Target: a volume per atom of 15.348 Å³ for Pt2Si (I4/mmm), within 0.010 Å³. The setting varied is biaxial strain in the (001) plane, and each run is carried out with PBEsol in VASP. The permitted settings are fixed at -1, -0.5, 0, +0.5 and +1 %, and no other values can be requested.

The search begins with a run at 0 %. The result is 15.299 Å³. At this point the result is too low. It is known that stretching a crystal usually gives it more volume, so the search moves to +1 %, obtaining 15.397 Å³. A straight line through the last two runs reaches the target at about +0.50 %. The nearest available setting is +0.5 %, which gives 15.351 Å³. With this value inside the tolerance, the workflow finishes.

The table below lists every run described above, in the order in which it was carried out.

| strain (%) | volume per atom (Å³) |
|---|---|
| 0 | 15.299 |
| 1 | 15.397 |
| 0.5 | 15.351 |